Biaxial strain in the (0001) plane and the density of Ta2C (CdI2 type)

We search for the biaxial strain in the (0001) plane that brings the density of Ta2C (CdI2 type) to 15.05 g/cm³ within 0.04 g/cm³, using PBEsol in VASP. The setup permits calculations at -2, -1, 0, +1 and +2 % and at no other settings.

The search begins at 0 %, which gives 15.18 g/cm³. The current result is too high, and stretching a crystal usually lowers its density. The search therefore tries +2 % next and obtains 14.75 g/cm³. A straight line through the last two runs reaches the target at about +0.6 %. The nearest available setting is +1 %, which gives 14.97 g/cm³. This search ends without a qualifying setting. The neighbouring settings 0 % and +1 % bracket the target of 15.05 g/cm³, and neither falls within the tolerance. The closest result belongs to +1 %, at 14.97 g/cm³. Linear interpolation between the two results gives about +0.6 % for the target.